What we set out to find was the pressure that brought the lattice parameter c of Mg2GeSnO6 (R3) to 13.8596 Å within 0.0100 Å, using PBEsol calculations in the unnamed code. Only the settings 0, 2, 4 and 8 GPa are admissible for the calculations.

At 2 GPa, the starting point, the calculation gave 13.7843 Å.

At this point the value was too low. We knew that pressure usually shortens the lattice parameters, so we moved to 0 GPa, which gave 13.8635 Å.

That landed within the tolerance, which ended the search.